Calculations with PBE in VASP 6.6.1 were used to establish at which biaxial strain in the (001) plane the density of Y2BiO2 (I4/mmm) comes to 6.85 g/cm³, with a tolerance of 0.01 g/cm³. Of all conceivable settings, runs are possible only at -0.75, 0, +0.75 and +1.5 %.

The first run, at +1.5 %, gave 6.64 g/cm³. It is known that stretching a crystal usually lowers its density. Because the current value is too low, +0.75 % was chosen next, and it yielded 6.71 g/cm³. Joining the last two results by a straight line puts the target at roughly −0.75 %. At −0.75 %, the nearest available setting, the result was 6.85 g/cm³. The required value of 6.85 g/cm³ is reproduced within the tolerance. No further settings were tried.